### Locating a wanted maximum zone-centre phonon frequency without LO shift among crystals that contain gallium

Calculations with PBEsol in ABINIT 10.8.3 search 8 crystals that contain gallium for a maximum zone-centre phonon frequency without LO shift of 442.29 cm⁻¹, within 10.00 cm⁻¹, one candidate at a time. Earlier calculations give the bulk modulus of each candidate, as the table below lists.

\begin{tabular}{lrr}
\hline
candidate & structure & bulk modulus (GPa) \\
\hline
Ga2SbP & P-4m2 & 65 \\
Al2GaPN2 & Cm & 142 \\
Al2GaAs2P & Cm & 76 \\
BaAlGa & P-6m2 & 40 \\
AlGa2P2N & I-4m2 & 105 \\
YGaN2 & P3m1 & 129 \\
GaAlSb2 & I-42d & 53 \\
Al2GaAsP2 & Cm & 81 \\
\hline
\end{tabular}

Earlier results indicate that, within crystals that contain gallium, the maximum zone-centre phonon frequency without LO shift is mostly higher where the bulk modulus is higher. This trend guides the selection.

We begin with Al2GaAs2P and obtain 416.35 cm⁻¹. Since the value is too low, the search moves to Al2GaAsP2, whose bulk modulus is higher at 81 GPa. Its result is 439.24 cm⁻¹. This matches the target of 442.29 cm⁻¹, and the search stops after two runs.